## Search over biaxial strain in the (0001) plane for a target minimum direct gap of ScInO3 (R3c)

The aim is to find the biaxial strain in the (0001) plane at which ScInO3 (R3c) has a minimum direct gap of 2.737 eV to within 0.010 eV. Each run is a PBEsol calculation in Quantum ESPRESSO 7.5. Only -2, -1, 0, +1 and +2 % can be used as settings for the runs.

At -2 %, the first calculation yields 2.944 eV. Since the first run, at the extreme setting, came out too high, the search can only move in one direction. 0 % comes next and gives 2.842 eV. The last two runs, joined by a straight line, point to about +2.1 %. At +2 %, the nearest setting available, the result is 2.703 eV. Between 0 % and +2 % the value crosses the target, so +1 % is chosen next. It gives 2.776 eV. Between the neighbouring settings +1 % and +2 %, the result crosses 2.737 eV, but neither setting lands within the tolerance. The nearest result is 2.703 eV, at +2 %. Interpolating linearly between the two gives about +1.5 % for the target.